### Finding the biaxial strain in the (010) plane at which TiNb (Cmmm) reaches a target mean nearest-neighbour distance

In this protocol the biaxial strain in the (010) plane is varied until the mean nearest-neighbour distance of TiNb (Cmmm), calculated with PBEsol in SIESTA 5.4.2, matches 2.7928 Å within 0.0020 Å. Within the present set of calculations, the setting can take only the values 0, +1, +2 and +3 %, and values in between are not accessible.

The search opens with a run at 0 %, which gives 2.8056 Å. With the first run placed at the outermost setting and its result above the target, every remaining candidate lies on one side. The next step is +1 %, and it gives 2.7929 Å. That is close enough to the target, so the search stops at this point, having taken two runs.